# Search among crystals of space group I4/mmm that contain bromine for a given density

This search covers 11 crystals of space group I4/mmm that contain bromine. It seeks a density of 4.61 g/cm³ (tolerance 0.20 g/cm³) and calculates it with PET-OMat-S in UPET 0.3.1 for one candidate at a time. The table gives the known mean atomic mass for every candidate.

| candidate | mean atomic mass (u) |
|---|---|
| Hg4CBr4 | 126.0 |
| Cu3AuBr4 | 88.4 |
| Li3BrCl2 | 28.6 |
| Sr2CuBr2O2 | 61.5 |
| Cd4CBr4 | 86.8 |
| Zn4CBr4 | 65.9 |
| Na3AuBr4 | 73.2 |
| Na3BrCl2 | 36.6 |
| Cs2InBiBr4Cl2 | 98.0 |
| CsAuBr3 | 113.9 |
| Cu5Br4F | 65.6 |

Earlier results show a pattern for crystals of space group I4/mmm that contain bromine. Those with a higher mean atomic mass mostly also have a higher density, which guides the next pick.

CsAuBr3 is run first and yields 5.05 g/cm³. The result exceeds the target, so the search moves to a lower mean atomic mass: Cu3AuBr4 (88.4 u) yields 7.03 g/cm³. The result for Cu3AuBr4 moved away from the target, against the rule of thumb. Mean atomic mass is not all that counts. The search goes on. Since the value exceeds the target, we pick Sr2CuBr2O2, with a lower mean atomic mass of 61.5 u. Its result is 4.77 g/cm³. This is the crystal the search was for, and no further candidate is checked.